Among 8 films that contain antimony, one with an ionisation energy of 5.42 eV (tolerance 0.01 eV) is sought. Each candidate is calculated in turn with HSE06 in VASP 6.6.1. All structures had been relaxed with r2SCAN first. Known band gaps of the candidates, from earlier calculations:

```
candidate         crystal structure   film  band gap (eV)
AlIn2Sb3(100)                 I-4m2  6.8 Å           0.67
Sr2Ca2BiSbO(100)               I4mm  4.8 Å           0.98
Al2Ga3Sb4As(100)               Imm2  6.4 Å           0.57
Ge2Sb2Te5(010)                   Cm  9.0 Å           0.17
InSb(11-20)                wurtzite  4.6 Å           2.00
Al2GaSb3(11-20)                P3m1  8.7 Å           1.35
GaInSb2(11-20)                  R3m  9.1 Å           1.25
CdSiSbN(11-20)                 P3m1  9.8 Å           1.43
```

The choice is guided by earlier results for films that contain antimony: a larger band gap mostly means a higher ionisation energy.

1. For Sr2Ca2BiSbO(100), tried first, the ionisation energy comes out at 3.26 eV.
2. Too low, hence CdSiSbN(11-20), with band gap 1.43 eV, which is larger. It gives 5.14 eV.
3. The result is too low. InSb(11-20), with the larger band gap of 2.00 eV, follows and gives 5.42 eV.

This crystal is therefore the answer, found after three runs.